Screening crystals that contain boron for a target elastic constant C13

Which of 11 crystals that contain boron has an elastic constant C13 of 37.32 GPa, within 3.00 GPa? The elastic constant C13 is calculated for one candidate at a time with PET-OMat-S in UPET 0.3.1.

Earlier calculations give the following values of formation energy for the candidates.

| candidate | structure | formation energy (eV/atom) |
|---|---|---|
| In4BSb5 | R3m | 0.16 |
| Zr2CrB2 | P4/mbm | -0.50 |
| Al2B2P3N | P3m1 | -0.44 |
| AlBSb2 | R3m | 0.31 |
| B4PN3 | P3m1 | -0.65 |
| BSbP2 | P3m1 | 0.22 |
| AlGaBN3 | P3m1 | -0.75 |
| LiInB2C2 | P-3m1 | 0.01 |
| AlBAsN | P3m1 | -0.56 |
| Al5B2N7 | R3m | -1.13 |
| Al2GaTlBAs5 | R3m | -0.06 |

Since earlier results for crystals that contain boron show a lower elastic constant C13 mostly where the formation energy is higher, the candidates are chosen with this in mind.

First comes In4BSb5, whose elastic constant C13 comes out as 26.30 GPa.

Too low. Moving to a lower formation energy, the next choice is LiInB2C2 (0.01 eV/atom), which yields 17.14 GPa.

Against the rule of thumb, LiInB2C2 moved the result away from the target. Clearly the formation energy is not the only factor, and the search goes on. With the value below the target, Al2GaTlBAs5 is tried next for its lower formation energy of -0.06 eV/atom. The result is 38.18 GPa.

The target of 37.32 GPa is met within the tolerance by this crystal, and no further candidates are needed.